Finding a crystal with a chosen Young's modulus among crystals that contain titanium

Question: which of 11 crystals that contain titanium has a Young's modulus of 440.1 GPa, within 7.0 GPa? The Young's modulus is calculated one candidate at a time with PET-OMAD-S in UPET 0.3.1. The candidates and their volumes per atom, as found in earlier calculations, are as follows.

| candidate | volume per atom (Å³) |
|---|---|
| Ti2W5 (Fmmm) | 15.7 |
| TiMoS4 (Cmmm) | 18.3 |
| HfTi2Mo3N6 (P3m1) | 10.0 |
| ZrTiSi2Ge2 (C2) | 15.9 |
| MgTiIn2N4 (P-6m2) | 13.2 |
| TiAl6Mo (C2/m) | 15.1 |
| Zr2TiNbSi8 (Amm2) | 15.3 |
| TiS (NiAs type) | 14.3 |
| TiTaSi3Ge (C2) | 14.5 |
| TiAl4W (Amm2) | 15.3 |
| SrTiGa2Pt2 (Imm2) | 19.0 |

Among crystals that contain titanium, a larger volume per atom has mostly gone with a lower Young's modulus in earlier results. The search uses this to pick candidates.

Run 1, TiAl4W: 189.4 GPa. To bring the value up, MgTiIn2N4 is chosen for its smaller volume per atom (13.2 Å³). Result: 136.0 GPa. The rule of thumb fails for MgTiIn2N4: its result moved away from the target. So volume per atom is not the only factor. The search goes on. To bring the value up, HfTi2Mo3N6 is chosen for its smaller volume per atom (10.0 Å³). Result: 437.5 GPa. This crystal matches the target within the tolerance, which ends the search after three runs.